# Adjusting biaxial strain in the (001) plane to reach a target density in SrHfNbPbO6 (F-43m)

This search looks for the biaxial strain in the (001) plane that brings the density of SrHfNbPbO6 (F-43m) to 7.84 g/cm³ within 0.01 g/cm³. All runs use MACE-MPA-0 in MACE. Runs are possible only at the following settings: -1.5, -1, -0.5 and 0 %.

At -1 %, the first result is 7.89 g/cm³. Our value at this stage is too high, and stretching a crystal usually lowers its density. The next setting is therefore 0 %, with a result of 7.79 g/cm³. From the last two runs, a straight line puts the target at about -0.50 %. Closest to that is -0.5 %, with a result of 7.84 g/cm³. This lies within the tolerance, so the search ends here.